# Searching crystals that contain niobium for a target Young's modulus

This search covers 14 crystals that contain niobium. The goal is a Young's modulus of 95.5 GPa, within 10.0 GPa. Each candidate is calculated in turn with PET-OMat-S in UPET. Earlier calculations give the formation energy for every candidate. They are listed here.

| candidate | formation energy (eV/atom) |
|---|---|
| HfNb2CrC4 (R3m) | −0.44 |
| NbCrMo (Imma) | 0.04 |
| KNbH3 (cubic perovskite) | 0.14 |
| ZrNbMo2N4 (P2/m) | −0.79 |
| TiNbAl3RhRu4 (Amm2) | −0.69 |
| TaNb4W2Mo3 (Amm2) | −0.05 |
| Nb3Co2Mo (Fmm2) | −0.11 |
| Ti3NbC4 (P-43m) | −0.17 |
| NbCoRhRu (Pmmm) | −0.24 |
| TaNbCrC3 (Imm2) | −0.29 |
| Hf4NbN5 (I4/mmm) | −1.65 |
| NbSi2 (I4/mmm) | −0.42 |
| TaNbCN (P4/mmm) | −0.77 |
| Ta2Nb3N5 (C2/m) | −0.93 |

Among crystals that contain niobium, a higher formation energy usually goes with a lower Young's modulus. The search uses this to pick the next candidate. For Ta2Nb3N5, the first candidate, the Young's modulus is 242.1 GPa. This is too high. So a crystal with a higher formation energy is next: TaNbCrC3, with −0.29 eV/atom. It gives 374.4 GPa. TaNbCrC3 did not follow the tendency. Its result is further from the target. The formation energy is not the whole story, and the search goes on. To bring the value down, a higher formation energy was needed. KNbH3, with a formation energy of 0.14 eV/atom, came next and gave 92.8 GPa. This crystal reaches 95.5 GPa within the tolerance. The search stops here.